Which pressure brings the lattice parameter a of HfO2 (P4_2/nmc) to 3.5569 Å? We accept results within 0.0020 Å. Each run is done with Quantum ESPRESSO 7.5 at the PBE level. Runs can be done at 0, 2.5, 5, 7.5 and 10 GPa and nowhere else. Any answer has to come from one of these settings.

The search begins at 7.5 GPa, with a result of 3.5674 Å. So far the result is too high. From physics, pressure usually shortens the lattice parameters. The next setting is chosen on the side this points to. 10 GPa gives 3.5567 Å.

That is close enough to 3.5569 Å. We stop after two runs. If exactly 3.5569 Å is needed, interpolation points to about 9.95 GPa.